Which of 14 crystals that contain chlorine has a band gap of 8.0 eV, within 0.2 eV? Band gap is calculated one candidate at a time with GLLB-SC in GPAW 26.7.0. Geometries come from an earlier relaxation with r2SCAN.

Mean atomic mass, already known, for each candidate:

```
candidate  structure  mean atomic mass (u)
KAs4ClO6      P6/mmm                  39.2
Rb2PtCl6       Fm-3m                  64.3
PbHCl         P4/nmm                  81.2
TlCl       CsCl type                 119.9
Cs2NaYCl6      Fm-3m                  59.0
CaCl2         rutile                  37.0
Cs2GeCl6       Fm-3m                  61.2
Cs2TeCl6       Fm-3m                  67.3
SnPbCl2F2       P4mm                  72.5
PbCl2           Pnma                  92.7
Sr2IBrCl2      P-6m2                  75.5
KCl        CsCl type                  37.3
CdCl2         rutile                  61.1
RbClO3           R3m                  33.8
```

For crystals that contain chlorine, earlier results link a higher mean atomic mass mostly to a smaller band gap, which guides the next choice.

The first candidate, PbHCl, gives 3.2 eV. The value lies below the target, and a candidate with a lower mean atomic mass is taken: RbClO3 (33.8 u), which gives 8.0 eV. It is within tolerance, so this is the crystal sought.